Control of the volume per atom of ScInW2O8 (P-3m1) by pressure

The target is a volume per atom of 15.426 Å³ ± 0.100 Å³ for ScInW2O8 (P-3m1). The required pressure is found from PBEsol runs in the unnamed plane-wave code. Calculations are available only at 0, 2, 4, 6 and 8 GPa.

The first run, at 0 GPa, gives 17.786 Å³. The value is too high. Since pressure lowers the volume per atom, the next setting is 4 GPa, which gives 16.300 Å³. The linear estimate is about 6.4 GPa. Its nearest available setting, 6 GPa, returns 15.820 Å³. A straight line through the last two runs reaches the target at about 7.6 GPa. The nearest available setting, 8 GPa, gives 15.419 Å³. This meets the target of 15.426 Å³ within tolerance, ending the search after four runs.